The goal is an electron affinity of 3.948 eV for WS2 (single layer), within 0.005 eV. We look for the strain along a shortest lattice vector under uniaxial stress that gives it. The runs use r2SCAN in VASP. There are runs at -0.5, 0, +0.5 and +1 %. Those are the only settings we can use.

Start with 0 %. The value comes out at 3.985 eV.
The value is above the target. We do not yet know the direction, so the next run is at −0.5 %. That gives 3.947 eV.
This is close enough to 3.948 eV. We are done, after two runs.